Target: a density of states near the Fermi level of 1.11 states/eV per atom for ThBi (R-3m), within 0.01 states/eV per atom. The setting varied is strain along [0001] under uniaxial stress, and each run uses LDA in FLEUR. The crystal structures had been relaxed beforehand with PBEsol. Runs can be performed only at -2, -1, 0, +1 and +2 %.

Starting at 0 % gives 1.07 states/eV per atom.

The result falls short of the target. To find the direction, a second run is made at +2 %, which gives 1.02 states/eV per atom.

By a linear estimate the target lies at about -1.6 %. The nearest setting is -2 %, and it returns 1.17 states/eV per atom.

Since the results at -2 % and 0 % bracket the target, -1 % is tried next and gives 1.11 states/eV per atom.

That meets the target of 1.11 states/eV per atom within the tolerance, and the search stops after four runs.

For reference, the runs are tabulated here in the sequence in which they were made.

| strain (%) | DOS within 0.2 eV of the Fermi level (states/eV per atom) |
|---|---|
| 0 | 1.07 |
| 2 | 1.02 |
| -2 | 1.17 |
| -1 | 1.11 |